The aim was to find the share of P replaced by Sb at which the transverse speed of sound of GaInP2 (R3m) reached 2.8 km/s, within 0.1 km/s. Calculations with SevenNet-l3i5 in SevenNet 0.13.0 were used to answer this. Runs were possible only at the following settings: 0, 50, 75 and 100 %.

The first run, at 50 %, gave 2.2 km/s. The value was below the target. Since one run gave no direction, a second run followed at 100 %, giving 1.7 km/s. As the result had moved away from the target, the direction was reversed and 0 % was tried. It gave 2.8 km/s. The tolerance was met at this point, and the search ended.

All runs were recorded in the following table in the sequence in which they were made.

| share replaced (%) | transverse speed of sound (km/s) |
|---|---|
| 50 | 2.2 |
| 100 | 1.7 |
| 0 | 2.8 |